**Finding the pressure that gives ZrB2 (P6/mmm) a wanted volume per atom**

Here we search for the pressure that gives ZrB2 (P6/mmm) a volume per atom of 9.888 Å³, within 0.020 Å³, using PBEsol in Quantum ESPRESSO. The choice is limited to 0, 2.5, 5, 7.5 and 10 GPa, the only settings at which runs can be made.

A first run at 0 GPa gives 10.076 Å³.

Because pressure lowers the volume per atom, a value that is too high points to 2.5 GPa. That run gives 9.978 Å³.

A linear estimate from the last two runs points to about 4.8 GPa, so we run at 5 GPa, the closest setting, and get 9.884 Å³.

That is close enough to the target of 9.888 Å³, and we are done after three runs.